# Progress on adjusting biaxial strain in its plane to bring the minimum direct gap of PdSeO3 (single layer) to a target value

We want to find the biaxial strain in its plane at which the minimum direct gap of PdSeO3 (single layer) comes to 1.408 eV, to within 0.007 eV, using PBEsol calculations in GPAW 26.7.0. Only the settings -1.5, 0, +1.5 and +3 % are available for runs.

Our first calculation was done at -1.5 %. It gives 1.316 eV.

The first run already used the setting at the end of the range, and its value came out too low. Only settings on one side remain, so the next run used +1.5 %, which gave 1.413 eV.

This result is inside the tolerance, so the search is complete.

Interpolated between the calculated points, the value 1.408 eV is reached at roughly +1.35 %.